The strain along [100] under uniaxial stress is varied until the volume per atom of NiPd2IrGe2 (P-4m2) comes to 14.998 Å³, within 0.004 Å³. The runs use MACE-MPA-0 in MACE. A run can be set up at -2.4, -1.2, 0, +1.2 and +2.4 %, but not at any other setting.

Starting at +1.2 %, the calculation gives 14.982 Å³. The current result is too low, and stretching a crystal usually gives it more volume. The search therefore continues with +2.4 %, which gives 14.998 Å³. This is within tolerance: 14.998 Å³ at +2.4 %. The search stops here, after two runs.